**Finding the strain along [100] under uniaxial stress that gives Si2Ge (C2/m) a chosen band gap**

This search looks for the strain along [100] under uniaxial stress that gives Si2Ge (C2/m) a band gap of 0.521 eV, to within 0.010 eV. Each run is a TPSS calculation in VASP 6.6.1. Runs can be made at 0, +1.2, +2.4 and +3.6 % only.

The search starts at 0 %. This gives 0.591 eV. A result that is too high at an extreme setting leaves settings on one side only. The search therefore continued with +1.2 %. This run gave 0.526 eV. The value is within the tolerance of the target, so the search stopped.